The question addressed here is which of 13 crystals of three elements has a formation energy of -1.3391 eV/atom, within 0.0900 eV/atom. The formation energy is calculated for one candidate at a time with SevenNet-0+D3(BJ) in SevenNet. Earlier calculations provide the mean nearest-neighbour distance of each candidate, as listed in the following table.

| candidate | mean nearest-neighbour distance (Å) |
|---|---|
| AlAuF4 (Cmmm) | 1.916 |
| ZrTi3S8 (Cm) | 2.333 |
| SbPO4 (P2_1/m) | 1.629 |
| Bi3AsO7 (P-1) | 2.011 |
| ScAlN2 (I4_1/amd) | 2.024 |
| BaSrF4 (Imma) | 2.570 |
| ZnCdCl4 (P2/m) | 2.505 |
| SnSiO4 (I4_1/a) | 1.740 |
| Ga2BP3 (Pm) | 2.127 |
| TaSbBr8 (P2/m) | 2.567 |
| Sr2In2O5 (Ima2) | 2.176 |
| Hg4Te3Se (P-43m) | 2.758 |
| In2BiSb (P-4m2) | 2.864 |

The choice of candidates rests on earlier findings for crystals of three elements, according to which their mean nearest-neighbour distances and formation energies mostly increase together.

The initial candidate, AlAuF4, gives a value of -2.2813 eV/atom. Since the value falls short of the target, the search turns to a crystal with a larger mean nearest-neighbour distance, namely Sr2In2O5 (2.176 Å). The result is -2.2394 eV/atom. As the result is too low, ZnCdCl4 is chosen next, its mean nearest-neighbour distance of 2.505 Å being larger. It produces -1.2349 eV/atom. Since the value exceeds the target, the search turns to a crystal with a smaller mean nearest-neighbour distance, namely ZrTi3S8 (2.333 Å). The result is -1.3371 eV/atom. With this value the search is complete, as this crystal meets the requirement.